We have 8 crystals of four elements. We want one with a minimum direct gap of 2.856 eV, give or take 0.100 eV. Each candidate is calculated separately with SCAN in GPAW. The crystal structures were relaxed before these calculations. This was done with another method, PBE. The mean atomic mass does not need to be calculated. The table below gives it for every candidate.

```
candidate,structure,mean atomic mass (u)
Ba2ZrTiO6,Fm-3m,50.97
Rb2Na2Se3S3,Cm,55.00
Li2NbBiO6,R-3,41.18
Ca2ZrTiO6,Fm-3m,31.52
Sc2GaInO6,R3,37.04
ZnCdTeSe,P3m1,96.09
Sr2ZrTiO6,Fm-3m,41.03
LaY3B4O12,R32,32.04
```

Here is a useful pattern from earlier results. Among crystals of four elements, the minimum direct gap is mostly smaller when the mean atomic mass is higher. This guides the search.

Let us begin with ZnCdTeSe. Its minimum direct gap is 0.969 eV. This falls short of the target. Next we look for a lower mean atomic mass. We take Ba2ZrTiO6, whose mean atomic mass is 50.97 u. It yields 2.735 eV. By a straight line through the last two points, the target lies near 47.88 u in mean atomic mass. Li2NbBiO6 (41.18 u) is nearest and gives 1.832 eV. With Li2NbBiO6, we got further from the target. The rule of thumb did not work here. Other things besides the mean atomic mass matter. The search goes on. Since the value was too low, Ca2ZrTiO6 was calculated next, as its mean atomic mass of 31.52 u was lower. The result was 2.953 eV. This crystal is the one we wanted. The search ends after four runs.